Which of the films with (110) faces reaches the wanted ionisation energy

The search covers 10 films with (110) faces and looks for an ionisation energy of 3.99 eV, allowing 0.06 eV. Candidates are calculated singly with LAK, using VASP. A prior relaxation with r2SCAN provided the crystal structures on which these calculations are based.

The following table gives the band gap of the candidates, taken from calculations made earlier.

| candidate | crystal structure | film | band gap (eV) |
|---|---|---|---|
| ZnS(110) | zinc blende | 11.6 Å | 3.251 |
| GaAs(110) | zinc blende | 6.0 Å | 0.675 |
| Ba2YNbO6(110) | Fm-3m | 9.0 Å | 2.496 |
| SnSeS(110) | Imma | 8.0 Å | 1.197 |
| SrCaTe2(110) | P4/mmm | 12.9 Å | 2.351 |
| HgS(110) | zinc blende | 16.6 Å | 0.679 |
| LiCl(110) | rock salt | 8.9 Å | 5.687 |
| CaC2(110) | I4/mmm | 13.5 Å | 1.966 |
| BSi2As(110) | I-42d | 3.6 Å | 0.446 |
| SnPbTe2(110) | P4/mmm | 9.5 Å | 0.377 |

For films with (110) faces, a larger band gap has mostly been found together with a higher ionisation energy in earlier results. The search uses this to decide which candidate to calculate next.

Starting the search, GaAs(110) is calculated first and gives 5.29 eV. With the last result too high, SnPbTe2(110) is chosen next for its smaller band gap of 0.377 eV. Its calculation gives 3.99 eV. The result matches the target of 3.99 eV within the tolerance, so the search stops with this crystal.